The question for W3MoO12 (Pmm2) is this: at which biaxial strain in the (100) plane does its volume per atom come to 13.810 Å³, within 0.020 Å³? Calculations with PBEsol in VASP will tell us. Here the choice is limited: a run can be performed at -0.75, 0, +0.75 and +1.5 %, and at no other setting.

We begin at 0 %, where the calculation yields 13.933 Å³.

We know that stretching a crystal usually gives it more volume. With the current value too high, this points us toward -0.75 %, and the run there gives 13.813 Å³. With 13.813 Å³ at -0.75 %, the target of 13.810 Å³ is reached, and the search ends after two runs.